The aim is to find which of 9 crystals that contain zinc has a volume per atom of 10.18 Å³, within 0.80 Å³. The volume per atom is calculated for one candidate at a time with optB88-vdW in CP2K.

For every candidate, the mean atomic mass is known beforehand, as shown below.

```
candidate	structure	mean atomic mass (u)
TaZn2	cubic Laves	103.9
ZnPbTeS	P4/mmm	108.1
ZnPbO3	R-3	64.1
ZnTlAsSe	R3m	105.9
ZnSe	rock salt	72.2
ZnGeO3	R-3	37.2
ZnPbSe2	P3m1	107.6
ZnSnSb2	P-4m2	106.9
ZnSnO3	R-3	46.4
```

Among crystals that contain zinc, a higher mean atomic mass has mostly come with a larger volume per atom in earlier results. The search used this to decide which candidate to try.

For the first candidate, ZnSnO3, the result is 11.95 Å³. Since the value is too high, the next candidate is ZnGeO3, with a lower mean atomic mass of 37.2 u. Its result is 10.35 Å³. This crystal is therefore the one the search was looking for.